## The pressure at which Mn5FeSn2 (Amm2) reaches the wanted lattice parameter b

The question was which pressure brings the lattice parameter b of Mn5FeSn2 (Amm2) to 5.317 Å, give or take 0.007 Å. I answered it with PBEsol runs in the unnamed plane-wave code. The calculations can only be done at 0, 5, 10 and 15 GPa, so those are the values to pick from.

The starting point was 0 GPa, which gave 5.369 Å.

The value is too high. From physics, pressure usually shortens the lattice parameters. So the next run uses 10 GPa. The result is 5.272 Å.

A straight line through the two latest results hits the target near 5.4 GPa. The nearest setting is 5 GPa, and there the result was 5.317 Å.

This lies within the tolerance of the target. The search took three runs.

Here are all the runs, in the order I made them.

| pressure (GPa) | b (Å) |
|---|---|
| 0 | 5.369 |
| 10 | 5.272 |
| 5 | 5.317 |